We looked for a crystal among 8 crystals of space group Imm2 that contain arsenic whose minimum direct gap is 0.54 eV, with a tolerance of 0.05 eV. Each candidate was calculated in turn with PBE+D3 in CP2K. To guide the search, the table shows the known mean atomic mass of each candidate.

\begin{tabular}{lr}
\hline
candidate & mean atomic mass (u) \\
\hline
Al4GaAs5 & 55 \\
Al3AsP2 & 36 \\
Al3In2Sb4As & 87 \\
Al3Ga2Sb4As & 78 \\
AlGa2As3 & 65 \\
GaIn2AsP2 & 73 \\
Ga3AsP2 & 58 \\
Al2Ga3Sb3As2 & 78 \\
\hline
\end{tabular}

Our choice was guided by earlier results for crystals of space group Imm2 that contain arsenic, where those with a higher mean atomic mass mostly have a smaller minimum direct gap.

We started with Al3In2Sb4As, which gives 0.42 eV. The result is too low. Al3Ga2Sb4As, with a mean atomic mass of 78 u, is a candidate with a lower mean atomic mass, and it gives 0.57 eV. This crystal fits the target of 0.54 eV, and the search ends after two runs.